### The effective electron mass of crystals of four elements: a search for a target value

Here we search among crystals. There are 8 crystals of four elements to choose from. We want an effective electron mass of 0.283 mₑ (within 0.010 mₑ). Each calculation uses PySCF with revPBE and covers one candidate. The structures used here were not relaxed with the same method. They had been relaxed with PBE first.

We already know the minimum direct gap of every candidate from earlier calculations. Here they are.

```
candidate          minimum direct gap (eV)
ScAl2InN4 (P3m1)                     1.707
YAl2InN4 (P3m1)                      1.489
Tl9Sb2AsS9 (P3m1)                    1.558
YScGaN3 (P3m1)                       1.871
Ca4SeCI2 (C2/m)                      1.113
Na6IBrO2 (P4/mmm)                    2.042
ScGaInN3 (P3m1)                      1.000
TaAu3Se3S (R3m)                      0.993
```

In earlier results for crystals of four elements, minimum direct gap and effective electron mass mostly rise together. So we pick candidates by their minimum direct gap.

Candidate one is YScGaN3, with a result of 0.376 mₑ. Since the value exceeds the target, the next candidate should have a smaller minimum direct gap. This is ScAl2InN4, at 1.707 eV, which yields 0.287 mₑ. We have found the crystal we were looking for. The search is over.